**Screening films with (110) faces that contain silicon for a target work function**

The aim is to find, among 8 films with (110) faces that contain silicon, a crystal whose work function is 4.842 eV to within 0.040 eV. Candidates are calculated one after another using r2SCAN in the unnamed code.

Values of the mean nearest-neighbour distance, known from earlier calculations, are listed for all candidates below.

| candidate | crystal structure | film | mean nearest-neighbour distance (Å) |
|---|---|---|---|
| TiFe2Si(110) | Heusler | 9.9 Å | 2.40 |
| Na2CdSi(110) | F-43m | 7.4 Å | 2.89 |
| NiSi2(110) | fluorite | 3.8 Å | 2.28 |
| ZrTiSi2Ge2(110) | F222 | 11.0 Å | 2.58 |
| Co2Ir7Ru5Si14(110) | – | 15 Å, Co at the surface | 2.44 |
| TiSi2(110) | Fddd | 4.1 Å | 2.43 |
| W3Si3Ge2Sn(110) | – | 14 Å, Sn at the surface | 2.59 |
| CoSi2(110) | fluorite | 3.8 Å | 2.26 |

In earlier results for films with (110) faces that contain silicon, the mean nearest-neighbour distance and the work function mostly move in opposite directions, so that a larger mean nearest-neighbour distance tends to accompany a smaller work function. This informs the choice of candidate.

The search starts with ZrTiSi2Ge2(110), and the result is 3.922 eV.

The result is too low, so a crystal with a smaller mean nearest-neighbour distance is taken next: TiFe2Si(110), with a mean nearest-neighbour distance of 2.40 Å. It gives 4.403 eV.

Being too low, the last result points to a smaller mean nearest-neighbour distance. NiSi2(110), with 2.28 Å, is calculated next and gives 4.517 eV.

The last value being too low, CoSi2(110) follows, with a smaller mean nearest-neighbour distance of 2.26 Å. It returns 4.839 eV.

This is the crystal that was sought, and the search ends here.